### Finding a crystal with a chosen ionisation energy among sheets that contain boron

The ionisation energy should be 7.350 eV, within 0.050 eV. Candidates: 8 sheets that contain boron, calculated in turn with rev-vdW-DF2 in VASP.

Earlier calculations give the band gap of each candidate:

| candidate | form | band gap (eV) |
|---|---|---|
| B2O3 | 4 layers | 4.69 |
| B3P2N | single layer | 0.92 |
| BAs | single layer | 0.78 |
| InB2N3 | 3 layers | 2.08 |
| B2AsN | 2 layers | 1.42 |
| BP | 5 layers | 0.65 |
| BN | turned 180°, B over N | 4.42 |
| BSb | single layer | 0.36 |

The choice of candidates follows a trend seen earlier for sheets that contain boron. Those with a larger band gap mostly have a higher ionisation energy. Run 1, BN: 6.019 eV. Too low. B2O3, whose band gap is 4.69 eV, is larger in band gap and gives 7.332 eV. This crystal matches the target within the tolerance, which ends the search after two runs.